A target band gap among crystals of three elements

The task is to identify which of 13 crystals of three elements reaches a band gap of 5.1 eV within 0.2 eV. Calculations with revPBE+D3(BJ) in Quantum ESPRESSO treat one candidate at a time. The structures were taken from an earlier relaxation with PBEsol.

For all candidates, the mean atomic mass is already available, as listed below.

| candidate | structure | mean atomic mass (u) |
|---|---|---|
| Ca3SbN | Pm-3m | 51 |
| MgCd5O6 | C2 | 57 |
| AlPO4 | P2_1 | 20 |
| Li3InSe2 | Cmme | 49 |
| LiSbF6 | R-3 | 30 |
| Ga6AsP5 | P3m1 | 54 |
| RbSbF6 | R-3 | 40 |
| K10BrN3 | P-6m2 | 37 |
| MgZn5O6 | C2 | 37 |
| Ga3InO6 | R3 | 42 |
| Si2GeN4 | P2_1/m | 26 |
| Cu2IN | C2 | 67 |
| K4Sb3Br3 | Cm | 76 |

Within crystals of three elements, earlier results link a higher mean atomic mass to a smaller value of band gap in most cases. The candidates are chosen accordingly.

1. The search starts with Cu2IN, whose band gap comes out as 0.0 eV.
2. The result lies below the target. The search therefore moves to LiSbF6, whose mean atomic mass is lower at 30 u, and obtains 5.1 eV.

This is the crystal that was looked for, and the search ends.